The question here is at which biaxial strain in the (0001) plane the band gap of ZnCdSe2 (P6_3mc) reaches 0.645 eV, within 0.002 eV. We answer it with PBEsol calculations in VASP 6.6.1. Runs can only be done at the following settings: -3, -1.5, 0, +1.5 and +3 %.

Our first run is at 0 %, with a result of 0.622 eV.

The value is too low, but one run does not show the direction. We try +1.5 % next and get 0.638 eV.

Right direction, but still short of the target. We continue to +3 % and get 0.644 eV.

This is close enough to the target of 0.645 eV, which ends the search after three runs.